The aim is to find the biaxial strain in the (0001) plane at which the density of Si3N4 (P6_3/m) reaches 3.23 g/cm³ within 0.01 g/cm³. Each run uses PET-OMat-S+D3(BJ) in UPET. Only the settings -2, -1, 0, +1 and +2 % are available for calculation.

A first calculation at 0 % gives 3.19 g/cm³.
The search has so far given a value that is too low. We used the fact that stretching a crystal usually lowers its density to choose the next setting. That setting is −1 %. The result is 3.24 g/cm³.
The deviation from 3.23 g/cm³ is within the tolerance. In total, the search took two runs.
Interpolating between the runs, the exact target of 3.23 g/cm³ lies at about −0.80 %.